**Target volume per atom of Ga2TeSe2 (P1) and the corresponding biaxial strain in the (001) plane**

The question is at which biaxial strain in the (001) plane the volume per atom of Ga2TeSe2 (P1) comes to 27.5 Å³, within 0.1 Å³. It was answered by calculations with PBEsol using GPAW 26.7.0. Runs are restricted to the settings -2.4, 0, +1.2 and +2.4 %.

The first run, at 0 %, gave 26.6 Å³.
The result up to this point was too low. This, together with the fact that stretching a crystal usually gives it more volume, led to +2.4 % being calculated next, and 27.7 Å³ was obtained.
Since the target falls between the values obtained at 0 % and +2.4 %, the next run was placed at +1.2 %, giving 27.2 Å³.
The search was concluded without success. Neighbouring settings +1.2 % and +2.4 % give results on either side of 27.5 Å³, but outside the tolerance. A linear estimate puts the target at roughly +1.9 %, while the best available result is 27.7 Å³, for +2.4 %.

The calculations described above are collected in the table that follows, in the order in which they were made.

| strain (%) | volume per atom (Å³) |
|---|---|
| 0 | 26.6 |
| 2.4 | 27.7 |
| 1.2 | 27.2 |